Exercise: the biaxial strain in the plane normal to [001] that gives Ge (diamond) a chosen volume per atom

Exercise: at which biaxial strain in the plane normal to [001] does the volume per atom of Ge (diamond) reach 22.16 Å³, within 0.06 Å³? Calculations with PBEsol in the unnamed plane-wave code answer this. The available settings are limited to -2.5, -2, -1.5, -1, -0.5, 0, +1, +1.5 and +3 %.

Start at 0 %: the result is 22.86 Å³. The value is too high. We know that stretching a crystal usually gives it more volume, so -0.5 % is the setting to try, and it yields 22.72 Å³. A straight line through the last two runs reaches the target at about -2.50 %. The nearest available setting is -2.5 %, which gives 22.14 Å³. This is within the tolerance, and the search stops here, after three runs.